**Crystals that contain zinc: looking for a chosen volume per atom**

The aim is to find, among 14 crystals that contain zinc, one whose volume per atom is 23.216 Å³ to within 0.700 Å³. Each candidate is calculated in turn with rVV10, using the unnamed plane-wave code.

The table below lists the mean atomic mass of each candidate, which is already known.

| candidate | structure | mean atomic mass (u) |
|---|---|---|
| ZnCdC2N4 | P-3m1 | 32.2 |
| ZnCl2 | R-3m | 45.4 |
| ZnFeO2 | P4mm | 38.3 |
| ZnPbTeSe | R3m | 119.8 |
| ZnIn2P2Cl2 | R3m | 61.1 |
| ZnWO4 | P2/c | 52.2 |
| ZnGeSn2O4 | Pm | 54.9 |
| ZnSiP2 | P3m1 | 38.9 |
| ZnH6C2 | P2_1/c | 10.6 |
| ZnCuO2 | P4mm | 40.2 |
| ZnSnTeSe | R3m | 97.7 |
| ZnAl2SiAs4 | I-42m | 55.9 |
| ZnCd3Sn2O6 | P4mm | 61.3 |
| ZnGeSe3 | R-3 | 75.0 |

For crystals that contain zinc, earlier calculations suggest that the mean atomic mass and the volume per atom tend to rise together: a higher mean atomic mass mostly means a larger volume per atom. That guides which candidate to try. First up is ZnFeO2, with a volume per atom of 11.028 Å³. That is too low, so a crystal with a higher mean atomic mass is next: ZnGeSe3, whose mean atomic mass is 75.0 u. It gives 23.693 Å³. This crystal meets the requirement, which finishes the search after two runs.